Finding the strain along [010] under uniaxial stress that sets the volume per atom of Cu6SiSn (Pmm2)

At which strain along [010] under uniaxial stress does the volume per atom of Cu6SiSn (Pmm2) reach 12.83 Å³, within 0.01 Å³? We answer this with AM05 calculations in SIESTA. Calculations exist for -1.2, 0, +1.2 and +2.4 % and for no other settings.

First run: 0 %, giving 12.74 Å³. The value so far is too low. Since stretching a crystal usually gives it more volume, the next setting is +2.4 %. It gives 12.83 Å³. The value is close enough. The search ends after two runs.